Using r2SCAN in VASP 6.6.1, the bulk modulus is calculated for candidates from a set of 12 crystals of two elements, one after another, until one reaches 78.3 GPa within 9.0 GPa.

Values of the volume per atom for the candidates are known from earlier calculations and are collected below.

| candidate | structure | volume per atom (Å³) |
|---|---|---|
| NiRu | P4/mmm | 12.08 |
| AlNi | Pmmn | 11.86 |
| AlAs | P4_2/mnm | 23.94 |
| CoSi | P2_13 | 10.53 |
| AlAs | wurtzite | 22.87 |
| Al2Ru | Cmcm | 13.73 |
| AlW | Cmmm | 15.19 |
| Au2O | Pn-3m | 17.66 |
| LaBi3 | Cu3Au type | 31.39 |
| RbF | zinc blende | 29.91 |
| Ca2Si | antifluorite | 30.69 |
| TaPt5 | C2/m | 15.57 |

In earlier results for crystals of two elements, those with a larger volume per atom mostly had a lower bulk modulus. The search relies on this trend when choosing candidates. The search begins with Ca2Si, and the calculation gives 39.2 GPa. This is too low, so the next candidate should have a smaller volume per atom: RbF, with 29.91 Å³. It gives 19.8 GPa. Contrary to the rule of thumb, RbF gives a value further from the target. This shows that the volume per atom does not decide the outcome alone, and the search goes on. Because the last result is too low, the search moves to a crystal with a smaller volume per atom, namely AlAs (P4_2/mnm) (23.94 Å³). The result is 69.8 GPa. Since this result is within the tolerance of the target value, the search among the candidates is complete.